Calculations with r2SCAN in VASP 6.6.1 were used to find the strain along [11-20] under uniaxial stress at which the volume per atom of Hf (hcp) came to 22.415 Å³, to within 0.010 Å³. Runs were available for -1, 0, +1 and +2 %, and only for these.

At 0 %, the starting point, the result was 22.223 Å³. The value so far was too low. Because stretching a crystal usually gives it more volume, the next run used +1 %, which gave 22.322 Å³. A straight line through the last two runs reached the target at about +1.9 %. The nearest available setting was +2 %, which gave 22.420 Å³. This was within the tolerance, and the search ended after three runs.

The runs described above are listed below in the order in which they were carried out.

| strain (%) | volume per atom (Å³) |
|---|---|
| 0 | 22.223 |
| 1 | 22.322 |
| 2 | 22.420 |